## The lattice parameter a of crystals of the Cu3Au type that contain gold and the search for a target value

This part of the report searches 8 crystals of the Cu3Au type that contain gold for one with a lattice parameter a of 4.0818 Å, within 0.0200 Å, and the lattice parameter a of each candidate is calculated in turn with MACE-MPA-0 in MACE.

The table below lists the known mean atomic mass of all the candidates.

```
candidate  mean atomic mass (u)
LiAu3                       149
CdAu3                       176
NiAu3                       162
Fe3Au                        91
InAu3                       176
AgAu3                       175
AuRh3                       126
Ni3Au                        93
```

Since earlier results for crystals of the Cu3Au type that contain gold show that a higher mean atomic mass generally comes with a larger lattice parameter a, this was used as a guide in the search.

1. Starting with InAu3, the lattice parameter a comes out as 4.2319 Å.
2. The value is above the target, so the search moves to a candidate with a lower mean atomic mass. This is LiAu3, whose mean atomic mass is 149 u, and it gives 4.0773 Å.

As this falls within the allowed deviation from 4.0818 Å, this crystal is the one that was sought, and the search stopped here.